Worked example: which of the crystals of space group Cmmm has the wanted mean nearest-neighbour distance

We are given 10 crystals of space group Cmmm. We look for one whose mean nearest-neighbour distance equals 2.2603 Å to within 0.0300 Å. Each candidate is calculated separately with PBEsol in Quantum ESPRESSO 7.5.

The following table lists the mean atomic mass of each candidate, which is known beforehand.

```
candidate    mean atomic mass (u)
TaAl3                       65.47
Ti2SnPb3O9                  65.34
Mg5ZnO6                     23.57
SrLi2TaNbO7                 40.61
W2MoO9                      50.64
CaHgF4                      52.78
Ti3VO8                      26.88
Na4Au3                      97.55
Mg3ZnSe4                    56.77
HfNb2VO8                    45.27
```

Earlier results give us a guide for crystals of space group Cmmm. The mean atomic mass and the mean nearest-neighbour distance mostly rise together in them. So a higher mean atomic mass points to a larger mean nearest-neighbour distance. First we take Ti3VO8. Its mean nearest-neighbour distance is 1.9229 Å. The result falls short of the target. The next candidate should have a higher mean atomic mass. We take W2MoO9, whose mean atomic mass is 50.64 u, and obtain 1.8971 Å. The result for W2MoO9 moved away from the target. This goes against the rule of thumb. Clearly the mean atomic mass is not all that counts. We continue the search. We are below the target. We therefore move to a higher mean atomic mass. The candidate TaAl3 has 65.47 u and gives 2.7287 Å. The linear estimate gives a mean atomic mass of 57.12 u. The best match left is Mg3ZnSe4, at 56.77 u. The calculation gives 2.6797 Å. We are above the target. We therefore move to a lower mean atomic mass. The candidate CaHgF4 has 52.78 u and gives 2.2542 Å. The result agrees with the target 2.2603 Å within the tolerance. The search ends with this crystal after five runs.